# Finding the shear strain between [001] and [010] that gives Ti3Al2Cu (P2/m) the wanted mean nearest-neighbour distance

This section looks for the shear strain between [001] and [010] that brings the mean nearest-neighbour distance of Ti3Al2Cu (P2/m) to 2.686 Å within 0.004 Å. Each run is a PBEsol calculation in VASP. The settings we are able to run are 0, +2.25, +4.5 and +6.75 %, and no others.

The first setting is +6.75 %, which gives 2.678 Å. The first run used the setting at one end of the range, and its result was too low. That leaves only the settings on one side, so the next run uses +2.25 %, which gives 2.713 Å. The runs at +2.25 % and +6.75 % bracket the target. We go to +4.5 %, between them, and get 2.700 Å. No available setting hits the target. The settings +4.5 % and +6.75 % are neighbours, and 2.686 Å falls between their results without either coming close enough. The best we have is +6.75 %, which gives 2.678 Å. Interpolating linearly between them, the target would be reached at about +5.9 %.

The table below lists every run described above, in the order in which it was made.

| strain (%) | mean nearest-neighbour distance (Å) |
|---|---|
| 6.75 | 2.678 |
| 2.25 | 2.713 |
| 4.5 | 2.700 |